Among 12 films that contain indium, one with an ionisation energy within 0.1 eV of 5.9 eV is sought. Calculations are performed with PBE+D3(BJ) in CP2K for a single candidate at a time. Structural relaxation was carried out beforehand with a different method, PBEsol.

The table below lists the band gap of the candidates, taken from earlier calculations.

| candidate | crystal structure | film | band gap (eV) |
|---|---|---|---|
| Ga2InAs2P(11-20) | P3m1 | 8.1 Å | 1.126 |
| GaInSbP(11-20) | R3m | 8.4 Å | 0.873 |
| GaIn2N3(11-20) | P3m1 | 6.8 Å | 0.771 |
| In5As2P3(100) | I-4m2 | 6.3 Å | 0.471 |
| Ga4InSbAs4(11-20) | R3m | 6.2 Å | 0.208 |
| In2S3(0001) | R-3c | 8.8 Å | 1.832 |
| In2SbP(11-20) | R3m | 6.6 Å | 0.295 |
| GaInO3(0001) | R-3 | 18.8 Å | 1.740 |
| GaIn2As3(100) | I-4m2 | 4.2 Å | 1.147 |
| Ga2InAs3(100) | Imm2 | 10.2 Å | 0.787 |
| In5SbAs3P(11-20) | R3m | 8.7 Å | 0.899 |
| AlInO3(100) | C2/m | 6.3 Å | 2.613 |

Earlier results for films that contain indium show that those with a larger band gap mostly have a higher ionisation energy. This guides the choice of candidates.

GaInSbP(11-20) is calculated first. Its ionisation energy is 4.8 eV. This is too low, so a crystal with a larger band gap is taken next. The choice is In2S3(0001), with a band gap of 1.832 eV, and it gives 6.9 eV. A linear estimate from the last two results places the target near a band gap of 1.375 eV. The nearest remaining candidate is GaIn2As3(100), with 1.147 eV, which yields 5.0 eV. The last two results, joined by a straight line, point to a band gap of about 1.471 eV. Calculation for the nearest remaining candidate, GaInO3(0001) with 1.740 eV, returns 6.3 eV. On the basis of the results so far and the rule that guided the search, the wanted crystal should have a band gap between 1.147 eV and 1.740 eV. None of the remaining untried candidates lies in that range, so the search ends here without a match. The closest result was that of GaInO3(0001), with 6.3 eV.